# The bulk modulus of crystals that contain selenium compared with a target value

Among 12 crystals that contain selenium, the question is which has a bulk modulus of 47 GPa, within 1 GPa. To answer it, candidates are calculated in turn with MACE-MPA-0 in MACE. Values of the volume per atom for all candidates, known from earlier calculations, are given here.

| candidate | volume per atom (Å³) |
|---|---|
| Sc2AlGaSe6 (R3) | 23.6 |
| Zn2Pb3SeS4 (R3m) | 25.9 |
| Hg4SeS3 (P3m1) | 28.1 |
| NaGaSe2 (I-42d) | 27.2 |
| SnPbSeS (Pmm2) | 28.4 |
| Ge2Sn2Te3Se (Cm) | 29.7 |
| Mg3Cd3Se4S2 (Cm) | 27.4 |
| Sc3CuTeSeS3 (P-6) | 31.3 |
| WSeO6 (Fm-3m) | 12.9 |
| Cd8TeSe3S4 (P3m1) | 29.0 |
| Ga2SiSe (I-42d) | 23.6 |
| MgZnCdTeSe2 (Cmc2_1) | 29.0 |

Within crystals that contain selenium, the bulk modulus has mostly been lower where the volume per atom is larger, according to earlier results. This rule, limited to crystals that contain selenium, steers the choice of candidates.

For SnPbSeS, the first candidate, the calculated bulk modulus is 41 GPa.

That is too low, so the next candidate has a smaller volume per atom: Mg3Cd3Se4S2, with 27.4 Å³. It gives 45 GPa.

The value is too low. A smaller volume per atom should help, so NaGaSe2 (27.2 Å³) is next. Its result is 28 GPa.

Contrary to the rule of thumb, NaGaSe2 takes the value further from the target. Clearly the volume per atom is not the only factor, and we go on. Since the result lies below the target, we turn to a crystal with a smaller volume per atom. This is Sc2AlGaSe6, at 23.6 Å³, and it gives 47 GPa.

This crystal meets the target of 47 GPa, and the search stops after four runs.